Sought among 9 films that contain silicon: an ionisation energy of 8.1 eV, within 0.1 eV. Candidates are calculated one at a time with HSE06@PBE in GPAW 26.7.0. Crystal structures relaxed with PBE before these calculations. Below are the band gaps of all candidates, as calculated earlier.

| candidate | crystal structure | film | band gap (eV) |
|---|---|---|---|
| SiGe(10-10) | R-3m | 6.9 Å, H-capped | 2.164 |
| Si3Ge(11-20) | R3m | 3.9 Å, H-capped | 2.838 |
| Zr2SiSnO8(100) | I-4m2 | 10.2 Å | 4.300 |
| Mg2SiSnN4(100) | I-4 | 4.7 Å | 1.690 |
| CdSiAs2(110) | I-42d | 4.2 Å | 1.628 |
| HfSiC2(11-20) | R3m | 8.3 Å | 1.424 |
| Mg2ZnSi3N6(010) | Cm | 9.2 Å | 2.688 |
| ZrSiO4(100) | I-4m2 | 3.8 Å | 5.503 |
| SiO2(0001) | P3_121 | 7.3 Å | 5.408 |

In earlier results for films that contain silicon, band gaps and ionisation energies mostly rise together: a larger band gap usually means a higher ionisation energy. This guides the choice.

For SiO2(0001), the first candidate, ionisation energy is 9.8 eV.

Above the target, so a smaller band gap is tried next. Zr2SiSnO8(100), at 4.300 eV, gives 8.1 eV.

Match found after two runs: this crystal meets 8.1 eV within tolerance.